# Search over biaxial strain in the (001) plane for a target band gap in LaNbSi2O8 (I-4m2)

Using PBE in VASP 6.6.1, the biaxial strain in the (001) plane is varied until the band gap of LaNbSi2O8 (I-4m2) lies within 0.01 eV of 2.27 eV. Runs are possible at 0, +0.75, +1.5 and +2.25 % only, so the answer has to be one of these settings.

The first run, at 0 %, gives 2.30 eV.

Starting at the edge of the range produced a result that was too high. The search therefore continues on the one remaining side with +1.5 %, for which the calculation gives 2.21 eV.

The last two runs, joined by a straight line, point to about +0.50 %. The run is made at +0.75 %, the nearest available setting, with a result of 2.28 eV.

This is within the tolerance, and the search ends after three runs.